Screening crystals of space group Pmm2 that contain arsenic by longitudinal speed of sound

The aim is to identify, among 10 crystals of space group Pmm2 that contain arsenic, a crystal with a longitudinal speed of sound of 4.258 km/s within 0.080 km/s, calculating the longitudinal speed of sound of one candidate after another with PET-OMat-S in UPET 0.3.1. Earlier calculations have already provided the volume per atom of every candidate, summarised in the table that follows.

```
candidate      volume per atom (Å³)
CaMgAsBr                     33.360
GaInAsP                      25.065
AlGaIn2As4                   26.535
AlBAsN                       12.497
AlGaIn2SbAs3                 28.020
Al6Sb3As2P                   26.161
Al4As3N                      19.472
AlTlAsP                      25.722
Al3In3Sb2AsP3                26.696
GaBSbAs                      21.120
```

Earlier results for crystals of space group Pmm2 that contain arsenic point to a tendency for the longitudinal speed of sound to be lower when the volume per atom is larger, and the search makes use of this.

The search opens with GaInAsP, for which the result is 4.644 km/s.

Since the result lies above the target, the next candidate should have a larger volume per atom. The crystal AlGaIn2SbAs3, with 28.020 Å³, gives 4.219 km/s.

The result lies within the allowed deviation from the target, and this crystal ends the search.